### Selection of a crystal by density from crystals that contain niobium

This search runs through 12 crystals that contain niobium one at a time, calculating the density with PBE in VASP, until one gives 6.0 g/cm³ within 0.1 g/cm³. Candidates, with their mean atomic mass as already known:

```
candidate,mean atomic mass (u)
NbSnTe4 (F-43m),120.34
NbCuP2 (P4/mmm),54.60
NbP2 (P4_2/nnm),51.62
NbGaI2 (P-3m1),104.11
Nb2MoTe6 (R-3),116.37
Nb2Sn2S (P4/mmm),91.06
RbNbP2 (P-3m1),60.08
Nb3WC4 (P6/mmm),63.83
Nb2Si2O (Cmmm),51.60
NbTe (P6/mmm),110.25
SmNb (P6/mmm),121.63
NbCl (P4/mmm),64.18
```

The search is guided by earlier results for crystals that contain niobium, in which a higher mean atomic mass mostly came with a higher density.

The search starts with RbNbP2, which gives 4.3 g/cm³. Since the value is below the target, the search moves to a higher mean atomic mass. NbGaI2, at 104.11 u, yields 6.1 g/cm³. The search ends with this crystal.